Which of 16 films with (001) faces has an electron affinity of 3.186 eV, within 0.100 eV? We calculate the electron affinity one candidate at a time with HSE06@PBE in GPAW 26.7.0. The underlying crystal structures were obtained by relaxation with PBE. From earlier calculations, the candidates have the following band gaps:

```
candidate,crystal structure,film,band gap (eV)
ZrHfO4(001),P2_1,15.9 Å,4.23
Li2CO3(001),C2/c,8.7 Å,6.73
RbF(001),rock salt,11.5 Å,6.74
MgSiO3(001),–,"7 Å, O at the surface",5.04
Al4GeO8(001),C2/m,7.6 Å,3.40
SiO2(001),rutile,16.2 Å,4.40
Ge(001),P4_32_12,"5.3 Å, H-capped",2.45
AgBr(001),rock salt,11.7 Å,2.23
LiInO2(001),I4_1/amd,7.1 Å,2.31
KNaTe(001),Pnma,9.4 Å,2.47
AgCl(001),rock salt,14.0 Å,2.47
KSbS2(001),C2/c,8.9 Å,2.17
PbTe(001),rock salt,6.6 Å,1.67
SiGeO4(001),P2_1/c,9.4 Å,4.44
Hf2S3O(001),P2_1,19.7 Å,2.41
NaF(001),rock salt,4.7 Å,7.54
```

Among films with (001) faces, a larger band gap has mostly gone with a smaller electron affinity in earlier results, and this guides the search.

1. First, KSbS2(001) is calculated: 2.964 eV.
2. This is too low, so a crystal with a smaller band gap follows: PbTe(001) (1.67 eV), giving 3.147 eV.

The search stops here: this is the crystal sought.